### Which biaxial strain in the (110) plane yields the wanted density in Ge3Pb (P-4m2)

Which biaxial strain in the (110) plane gives Ge3Pb (P-4m2) a density of 6.476 g/cm³? A deviation of up to 0.007 g/cm³ is accepted. The density is calculated with r2SCAN in VASP. The choice of setting is limited to -1, -0.5, 0, +0.5 and +1 %.

Start at 0 %. This gives 6.513 g/cm³.

The value so far is too high. Since stretching a crystal usually lowers its density, the next setting is +0.5 %. It gives 6.476 g/cm³. This is within the tolerance. The search ends.